So for SiGe5N8 (R-3m), we're looking for the strain along [1-100] under uniaxial stress where the band gap comes out at 2.114 eV, within 0.020 eV. The runs are LDA, done in CP2K. The choices are -3.6, -2.4, -1.2 and 0 %. Those are the only settings we can run.

The first run is at 0 %, and it gives 2.206 eV. Too high at the extreme setting. So we can drop that end and look only the other way. -2.4 % is next. The result is 1.999 eV. A linear estimate from the last two runs says about -1.1 %. Closest available is -1.2 %. It gives 2.120 eV. That is close enough to 2.114 eV. The search is done after three runs.